This search targets a refractive index of 1.902, within 0.020, among 11 crystals of space group R-3. Each candidate is calculated separately with r2SCAN in the unnamed plane-wave code.

The table lists the minimum direct gap for every candidate, taken from previous calculations.

| candidate | minimum direct gap (eV) |
|---|---|
| SrTiO3 | 4.144 |
| CaGeO3 | 5.096 |
| La2MgGeO6 | 5.004 |
| ScInF6 | 6.909 |
| MgTiO3 | 4.074 |
| KNbO3 | 4.499 |
| BaTiO3 | 4.022 |
| LiBiO3 | 1.949 |
| Li2TaNbO6 | 3.452 |
| MgSiSe3 | 1.402 |
| CaTiO3 | 4.156 |

Guided by earlier results for crystals of space group R-3, in which the refractive index is mostly lower where the minimum direct gap is larger, the search proceeds accordingly.

1. For La2MgGeO6, the first candidate, the refractive index comes out as 2.094.
2. The result exceeds the target. We turn to CaGeO3, whose minimum direct gap is larger at 5.096 eV, and obtain 1.883.

With the target of 1.902 met, this crystal is the one sought, found after two runs.